For 9 crystals that contain bromine, the band gap is calculated with PBEsol+D3(BJ) in GPAW 26.7.0, candidate by candidate, until one reaches 0.951 eV within 0.200 eV. The following table lists the formation energy for each candidate, taken from earlier calculations.

| candidate | structure | formation energy (eV/atom) |
|---|---|---|
| KBa2BrO6 | Fm-3m | −1.55 |
| Cs2BrCl | R-3m | −2.10 |
| Mg2PBr | R3m | −0.77 |
| SrPbAsBr | Pmm2 | −0.76 |
| K4IBrCl2 | P2/m | −2.01 |
| Ba2NaBrO6 | Fm-3m | −1.60 |
| Ba2LiBrO6 | Fm-3m | −1.62 |
| Al2Se2BrCl | Pmm2 | −1.11 |
| K2BrCl | R-3m | −2.07 |

Earlier results for crystals that contain bromine show that those with a higher formation energy mostly have a smaller band gap. The search uses this to choose the next candidate.

The search starts with Cs2BrCl, which gives 4.652 eV. Too high. The next candidate, Al2Se2BrCl, has a higher formation energy of −1.11 eV/atom and gives 1.061 eV. This crystal meets the target of 0.951 eV, found after two runs.